Finding the thickness of a film with (001) faces that gives PbF2 (Pnma) a chosen ionisation energy

Which thickness of a film with (001) faces gives PbF2 (Pnma) an ionisation energy of 6.31 eV, within 0.02 eV? Runs with AM05 in SIESTA settle it. Calculations can be done at 3.9, 7.8, 11.7 and 15.7 Å and at no other setting.

Starting at 15.7 Å gives 6.27 eV. Starting at the extreme setting left a value that is too low. Every remaining setting lies on one side. The next run uses 7.8 Å and gives 6.40 eV.

The target sits between the runs at 7.8 Å and 15.7 Å, so the next run is at 11.7 Å, with 6.31 eV. The result lies within the tolerance, so no further run is needed.